We want to find the share of Zn replaced by Mg at which Zn5HgSe2S4 (Cm) has a volume per atom of 22.8 Å³, to within 0.2 Å³, using r2SCAN in the unnamed code. Only the settings 0, 20, 60, 80 and 100 % are available for runs, so the search is limited to these.

A first run at 20 % comes out at 22.1 Å³.

That is below the target. To see which way the value moves, we also ran at 60 % and obtained 23.2 Å³. We have to stop here without a match. The settings 20 % and 60 % sit next to each other, and their results bracket the target of 22.8 Å³, but both miss it by more than the tolerance allows. The better one is 60 %, at 23.2 Å³, and a straight line between them crosses the target near 45 %.